What biaxial strain in the (0001) plane puts the mean nearest-neighbour distance of CsBiF6 (R-3) at 2.187 Å? Within 0.001 Å is good enough. We try settings one by one with PBE in VASP. Runs are possible at -1, -0.5, 0, +0.5 and +1 %. That's the full list.

Let's begin at +1 %. We get 2.189 Å. So far the value is too high. We know that stretching a crystal usually moves its atoms apart. So the next setting is +0.5 %. It gives 2.187 Å. Close enough to 2.187 Å. We can stop.